We want to find which of 15 single layers has an ionisation energy of 6.23 eV, within 0.08 eV. We calculate the ionisation energy for one candidate at a time with PBEsol+D3(BJ) in GPAW. For the geometry, we rely on a prior relaxation with PBE+D3(BJ).

The table below lists the band gap for each candidate, taken from earlier calculations.

```
candidate    band gap (eV)
Cd3HgBr3Cl5          2.714
GaTeCl               2.388
Bi2Se2S              0.965
Bi2Sb2Te3S3          0.750
Sb2S3                1.289
GeAsSe               1.915
SnSeS                0.912
BiClO                2.658
BiSbS3               0.713
PbI2                 2.482
GeSn2Se6             0.312
MgHgI4               1.970
SnSe2                0.715
Bi3SbTe6             0.863
Li4I2O               4.482
```

For single layers, earlier results link a larger band gap to a higher ionisation energy in most cases, and this guides the choice.

For the first candidate, BiClO, we obtain 7.44 eV. Since the last value is too high, the next candidate is GeSn2Se6, with a smaller band gap of 0.312 eV. We obtain 5.81 eV. A straight line through the last two results places the target at a band gap of about 0.916 eV. Of the remaining candidates, SnSeS comes closest (0.912 eV), and it gives 6.05 eV. A linear estimate from the last two results points to a band gap of about 1.362 eV. Sb2S3 comes closest among those left, with 1.289 eV, and gives 6.00 eV. With Sb2S3, the result moves the wrong way, contrary to the rule of thumb. This shows that more than the band gap matters, so we keep searching. Since the last value is too low, the next candidate is MgHgI4, with a larger band gap of 1.970 eV. We obtain 6.18 eV. The result falls within the tolerance, so this is the crystal the search is after.